**The Young's modulus across crystals of space group P2/m and how to hit a target**

Using SevenNet 0.13.0 with SevenNet-l3i5, we calculate the Young's modulus of 9 crystals of space group P2/m one at a time until one comes within 6.0 GPa of 83.8 GPa.

From earlier calculations, we have the following values of volume per atom for the candidates.

```
candidate    volume per atom (Å³)
YAl2InN4                    11.11
LuYF6                       14.48
TiRu3O8                     10.74
Fe2CoNi                     11.30
Rb2Cd8As3P3                 27.48
NiMo                        13.30
CoNi2IrSi8                  13.71
AlGaSnO5                    11.70
Sn6Se5S                     27.31
```

Among crystals of space group P2/m, earlier results indicate that the volume per atom and the Young's modulus tend to move in opposite directions. This is used to guide the choice.

First up is YAl2InN4, which gives 227.7 GPa. That is too high, so we turn to a crystal with a larger volume per atom: Sn6Se5S, whose volume per atom is 27.31 Å³. It gives 56.5 GPa. The value falls short, so we move to LuYF6, with a smaller volume per atom of 14.48 Å³, and obtain 112.1 GPa. Where does this leave the search? Judging by the results and the rule used to choose candidates, the wanted volume per atom lies between 14.48 Å³ and 27.31 Å³. None of the remaining candidates sits in that window, so the search ends after three runs. The best we found was 56.5 GPa for Sn6Se5S.